Tuning the mean nearest-neighbour distance of InP (zinc blende) by strain along [110] under uniaxial stress

The question is at which strain along [110] under uniaxial stress the mean nearest-neighbour distance of InP (zinc blende) reaches 2.5475 Å, within 0.0004 Å. Calculations with PBEsol in VASP 6.6.1 answer it. Runs are available only at -2.4, -1.2, 0, +1.2 and +2.4 %.

Starting at −2.4 %, the calculation gives 2.5313 Å.

So far the result is too low. Because stretching a crystal usually moves its atoms apart, the search moved to −1.2 %. That run gave 2.5382 Å.

From a straight line through the last two runs, the target lies at about +0.4 %. At 0 %, the nearest setting, the result is 2.5457 Å.

The result is closer but not yet there. A run further on, at +2.4 %, gives 2.5476 Å.

This value lies close enough to the target of 2.5475 Å. The search is complete.